### Memo: share of Ta replaced by Pd needed to reach a target lattice parameter a for Ta2O5 (Cmmm)

Target: a lattice parameter a of 3.9009 Å for Ta2O5 (Cmmm), within 0.0010 Å. The setting varied is share of Ta replaced by Pd, and the lattice parameter a is calculated with MACE-MPA-0+D3(BJ) using MACE. Runs are available only at 0, 8.33, 12.5 and 25 %.

At 0 %, the starting point, the result is 3.8772 Å. Run one was made at the end of the range and returned too low a value. That leaves settings on one side only. 8.33 % comes next and gives 3.8826 Å. Continuing in the same direction to 12.5 % yields 3.8830 Å. Since the last step moved toward the target without reaching it, the next run is at 25 %. Result: 3.9008 Å. Since this is within tolerance, the search ends after four runs.